## Pressure needed for the target volume per atom of Zn5CdS6 (P3m1)

At which pressure does the volume per atom of Zn5CdS6 (P3m1) come to 19.890 Å³, within 0.020 Å³? We answer this with PBE+D3(BJ) calculations in SIESTA 5.4.2. Runs are possible only at 0, 0.5, 1 and 1.5 GPa.

We start at 0 GPa and obtain 20.105 Å³.
The value so far is too high. Since pressure lowers the volume per atom, the next run used 1 GPa, which gave 19.881 Å³.
This is close enough to the target, and the search ends after two runs.
Between the runs, linear interpolation places exactly 19.890 Å³ at about 0.960 GPa.